### Tuning the uniaxial stress of Al2SbP (P-4m2) through the strain along [100] under uniaxial stress

To find the strain along [100] under uniaxial stress at which Al2SbP (P-4m2) attains a uniaxial stress of −0.88 GPa, within 0.20 GPa, we performed a series of PBE+D3(BJ) calculations with GPAW 26.7.0. Since runs are possible only at -2, -1, +1 and +2 %, the answer is restricted to these values.

An initial calculation at +2 % yields 1.91 GPa. It is known that more stretching needs more tensile stress. As the current result was too high, this pointed to −1 % as the next setting, and the run there gave −1.02 GPa. This is close enough to the target of −0.88 GPa to fall within the tolerance, which ended the search.